This workflow searches for the biaxial strain in the (001) plane that brings the in-plane stress of NaInO (P4/mmm) to 1.96 GPa (tolerance 0.20 GPa). Each run is an LDA calculation in SIESTA. Runs are possible at -2.4, -1.2, +1.2 and +2.4 % and at no other setting.

The search begins with a run at +1.2 %. The result is 1.28 GPa. At this point the result is too low. It is known that more stretching needs more tensile stress, so the search moves to +2.4 %, obtaining 2.35 GPa. The workflow reports no suitable setting. The target, 1.96 GPa, falls between the results of the adjacent settings +1.2 % and +2.4 %, and neither is within the tolerance. +2.4 % is the closer, giving 2.35 GPa. A linear estimate puts the crossing at about +2.0 %.